### Selecting among crystals of space group P6_3/mmc a crystal with a prescribed density of states near the Fermi level

Using AM05 in SIESTA 5.4.2, the density of states near the Fermi level is calculated for one candidate after another, in order to find which of 11 crystals of space group P6_3/mmc reaches 1.445 states/eV per atom within 0.040 states/eV per atom.

The mean nearest-neighbour distance of each candidate is known from earlier calculations and is listed below.

```
candidate  mean nearest-neighbour distance (Å)
Sc2Tl                                     2.97
Sc2Pb                                     2.98
TiMoN2                                    2.13
Rh                                        2.67
NbP                                       2.43
Zr3Al                                     3.00
AlMoN2                                    2.09
Ta2GaC                                    2.32
Ti2S                                      2.44
Zr2S                                      2.62
Hf2S                                      2.60
```

Among crystals of space group P6_3/mmc, a larger mean nearest-neighbour distance has in earlier results mostly gone with a higher density of states near the Fermi level, and the search is guided accordingly.

The first candidate is Sc2Pb, whose density of states near the Fermi level comes out as 1.625 states/eV per atom.

Since the value is too high, a candidate with a smaller mean nearest-neighbour distance is chosen, namely Sc2Tl (2.97 Å). The calculation gives 1.412 states/eV per atom.

As this agrees with the target value of 1.445 states/eV per atom within the tolerance, this crystal is the one sought.